Search for the share of Sb replaced by As that gives LaSb (rock salt) the wanted volume per atom

Calculations with PBEsol (VASP) were used to establish which share of Sb replaced by As brings the volume per atom of LaSb (rock salt) to 33.0 Å³, with a tolerance of 0.2 Å³. At 0, 25, 50, 75 and 100 %, and at no other setting, runs could be performed.

Starting at 0 %, the calculation yields 33.5 Å³.

At the outermost setting the value already exceeded the target, which leaves settings on one side only. Of these, 25 % is run next, with a result of 32.3 Å³.

For the neighbouring settings 0 % and 25 %, the results lie on either side of 33.0 Å³, yet neither is close enough. The search therefore ends without a match. The nearest result, 33.5 Å³, belongs to 0 %, and a linear estimate puts the target at about 10 %.